### Steering MgCdSeS (R3m) towards a target minimum direct gap through the strain along [11-20] under uniaxial stress

Calculations with PBEsol, run in SIESTA 5.4.2, are used to find the strain along [11-20] under uniaxial stress that brings the minimum direct gap of MgCdSeS (R3m) to 1.72 eV, allowing 0.01 eV either way. The calculations can only be run at a fixed set of settings, however: 0, +0.75, +1.5 and +2.25 %.

The opening run is made at 0 % and returns 1.74 eV. The search began at an extreme setting, and the result came out too high. That leaves settings on one side only. Trying +0.75 % next gives 1.72 eV. The result is within the tolerance, so the search finishes after two runs.